Dependence of the mean nearest-neighbour distance of Cd5HgS6 (Pm) on share of Cd replaced by Zn

The aim is to find the share of Cd replaced by Zn at which Cd5HgS6 (Pm) has a mean nearest-neighbour distance of 2.539 Å within 0.010 Å, using MACE-MPA-0+D3(BJ) calculations in MACE 0.3.16. Runs are available only at 0, 20, 60, 80 and 100 %.

The search starts at 20 %, where the value is 2.472 Å. The value falls short of the target. With a single point the direction is unknown, so the next run is at 60 %, giving 2.393 Å.

That moved away from the target. The search turns to the other side, at 0 %, giving 2.542 Å. The result matches the target of 2.539 Å within the tolerance, so the search stops after three runs.